Goal: find which of 12 crystals that contain silicon has a minimum direct gap of 3.74 eV, within 0.10 eV. We calculate the minimum direct gap one candidate at a time with HSE03 in VASP 6.6.1. Before these calculations, another method, PBE, relaxes the crystal structures.

The mean atomic mass is already known for every candidate:

```json
[
  {"candidate": "SiC7", "structure": "P-43m", "mean atomic mass (u)": 14},
  {"candidate": "TiSiO4", "structure": "Cmmm", "mean atomic mass (u)": 23},
  {"candidate": "SiC2", "structure": "P3m1", "mean atomic mass (u)": 17},
  {"candidate": "HfSiC2", "structure": "P6_3mc", "mean atomic mass (u)": 58},
  {"candidate": "Si3SnO8", "structure": "C2", "mean atomic mass (u)": 28},
  {"candidate": "La3Si2N3O4", "structure": "Immm", "mean atomic mass (u)": 48},
  {"candidate": "ZnSiN2", "structure": "R3m", "mean atomic mass (u)": 30},
  {"candidate": "TiSiC2", "structure": "R3m", "mean atomic mass (u)": 25},
  {"candidate": "MgSiP2", "structure": "Pna2_1", "mean atomic mass (u)": 29},
  {"candidate": "SiC", "structure": "R3m", "mean atomic mass (u)": 20},
  {"candidate": "Si2GeSn3", "structure": "P3m1", "mean atomic mass (u)": 81},
  {"candidate": "TiSi3O8", "structure": "C2", "mean atomic mass (u)": 22}
]
```

The choice follows a trend from earlier results: in crystals that contain silicon, the mean atomic mass and minimum direct gap mostly move in opposite directions, so a higher mean atomic mass points to a smaller minimum direct gap. Si2GeSn3 goes first, with a minimum direct gap of 0.32 eV. Below target, so a lower mean atomic mass is next: ZnSiN2 (30 u) gives 1.60 eV. We need a higher value and turn to SiC2, with a lower mean atomic mass of 17 u. It returns 3.74 eV. This crystal is the one the search looks for, so it stops here.